Which of 12 crystals of three elements has a band gap of 1.43 eV, to within 0.06 eV? To answer this, the band gap is calculated for one candidate at a time, with PBEsol in the unnamed code. For each candidate, the formation energy is already known from previous calculations. These values are collected below.

\begin{tabular}{lrr}
\hline
candidate & structure & formation energy (eV/atom) \\
\hline
Zn2CdSe3 & P6\_3mc & -0.61 \\
CaAgP & P-62m & -0.82 \\
YTaO4 & Cmc2\_1 & -3.26 \\
LaGa3Pd2 & P6/mmm & -0.79 \\
ZrTiO4 & P4/mmm & -3.13 \\
Hf2AlCu & Heusler & -0.19 \\
In2CdTe4 & I-4 & -0.32 \\
Hg2TeSe & R3m & -0.16 \\
TiMoSi & P3m1 & -0.10 \\
GaAl3As4 & P3m1 & -0.40 \\
Zn4Te3S & Pmm2 & -0.47 \\
In3AsP2 & P3m1 & -0.20 \\
\hline
\end{tabular}

Among crystals of three elements, a higher formation energy has mostly gone together with a smaller band gap in earlier results, and this is used to choose among the candidates.

First, TiMoSi is calculated, giving 0.00 eV.

The result is below the target. We therefore move to a lower formation energy and take LaGa3Pd2 (−0.79 eV/atom), which gives 0.00 eV.

As the result lies below the target, the next choice is ZrTiO4, with a lower formation energy of −3.13 eV/atom. It gives 1.39 eV.

The result fits the target, so this is the crystal in question. In all, three runs were made.